Sought: the share of Ge replaced by Si that brings the volume per atom of BaGeO3 (P2_12_12_1) to 17.808 Å³, within 0.050 Å³. Each run uses MACE-MPA-0 in MACE. Runs are restricted to 0, 25, 50, 75 and 100 %, and the search is confined to these settings.

First, 75 %: the run gives 17.064 Å³. Since the result is too low and a single run says nothing about direction, 50 % is tried next. The result is 17.309 Å³.

The last step went the right way but not far enough, so 25 % comes next. It gives 17.548 Å³. The result moved the right way, though not far enough. At 0 %, the next run gives 17.792 Å³. This is within the tolerance. The search is complete after four runs.